At which biaxial strain in the (10-10) plane does the strain normal to the plane of MgZnO2 (P3m1) come to −1.5 %, within 0.2 %? Calculations with PET-OMAD-S+D3(BJ) in UPET 0.3.1 give the answer. Calculations are available only at the following settings: -2, -1, +1 and +2 %.

At −2 %, the first run gives 2.3 %. At this point the result is too high. It is known that a crystal that is stretched in a plane usually gets thinner across it. The search therefore continues with +1 %, and the value becomes −1.1 %.

The value moved toward the target, though not far enough. A run further on, at +2 %, gives −2.2 %. The target of −1.5 % lies between the results for +1 % and +2 %, two neighbouring settings, and neither comes close enough. The best available is +1 % at −1.1 %. Interpolating linearly between them puts the target at roughly +1.4 %.